# Searching over biaxial strain in the (010) plane for a target strain normal to the plane in AgHgAsS3 (Cc)

The aim here is to find the biaxial strain in the (010) plane that gives AgHgAsS3 (Cc) a strain normal to the plane of -0.6 %, within 0.1 %. I ran the calculations with r2SCAN in VASP 6.6.1. The settings are limited to -1.6, -0.8, +0.8 and +1.6 %, so any run has to use one of them.

I started at +1.6 %, which gave -1.2 %.

At this point the result was too low. It is known that a crystal that is stretched in a plane usually gets thinner across it, and that told me which side to search on. The next setting was -0.8 %, with a result of 0.6 %.

Following a straight line through the last two runs leads to about +0.80 %. The nearest available setting, +0.8 %, gave -0.6 %.

Since this lies within the tolerance, no further runs were needed. The search took three runs in total.